Using PBE0@PBE in GPAW, we look for the thickness of a film with (10-10) faces at which Sr2MgH6 (P-3m1) reaches a minimum direct gap of 3.15 eV, allowing 0.01 eV either way. These calculations start from structures that had already been relaxed with PBEsol. Runs can only be done at the following settings: 4.7, 9.4, 14.1 and 18.7 Å.

The first result, at 4.7 Å, is 2.69 eV. The first run already used the setting at one end of the range, and the result came out too low. That leaves only the settings on one side, so the next run uses 9.4 Å, which gives 3.07 eV.

The step helped but did not get us there, so we push on to 14.1 Å, which gives 3.13 eV. That moved in the right direction, just not far enough. The next run is at 18.7 Å, with a result of 3.15 eV. With that, the result is inside the tolerance and no further runs are needed.

Every run from the steps above, in order:

| thickness (Å) | minimum direct gap (eV) |
|---|---|
| 4.7 | 2.69 |
| 9.4 | 3.07 |
| 14.1 | 3.13 |
| 18.7 | 3.15 |